### Determination of the pressure that yields a prescribed lattice parameter a in MgAu (CsCl type)

At which pressure does the lattice parameter a of MgAu (CsCl type) come to 3.2022 Å, within 0.0060 Å? This is determined below with r2SCAN+D3(BJ) in GPAW. The settings considered here are restricted to 0, 5, 10 and 15 GPa.

A first calculation at 10 GPa gives 3.1619 Å. It is known that pressure usually shortens the lattice parameters. With the current value too low, the calculation was therefore repeated at 5 GPa, which yielded 3.2019 Å. This lies within the tolerance, and the search was concluded after two runs.